At which biaxial strain in the (0001) plane does the density of GaAlN2 (P3m1) equal 4.78 g/cm³, within 0.01 g/cm³? The question is answered by MACE-MPA-0+D3(BJ) calculations in MACE 0.3.16. Calculations can be carried out only at the following settings: -1.5, -0.75, 0, +0.75 and +1.5 %.

The search begins at 0 %, where the result is 4.73 g/cm³. At this stage the result was too low. It is known that stretching a crystal usually lowers its density. Accordingly, the search moved to -1.5 %, where the calculated value was 4.84 g/cm³. The straight line through the two most recent points crosses the target at about -0.68 %. A run at -0.75 %, the nearest available setting, gives 4.78 g/cm³. This result lies within the tolerance, and the search ended.